**The band gap of Be2SiSnP4 (I-4) as a function of the biaxial strain in the (001) plane**

The question is at which biaxial strain in the (001) plane the band gap of Be2SiSnP4 (I-4) reaches 0.90 eV, within 0.01 eV. Calculations with PBEsol in the unnamed plane-wave code provide the answer. Calculations are available only at 0, +1, +2 and +3 %, so the search is confined to these settings.

A first run at 0 % produces 0.76 eV.

With the first run placed at one end of the range of settings and its result too low, the remaining candidates all lay on one side, and the following run, at +2 %, gave 0.90 eV.

That result falls within the tolerance, which brought the search to an end.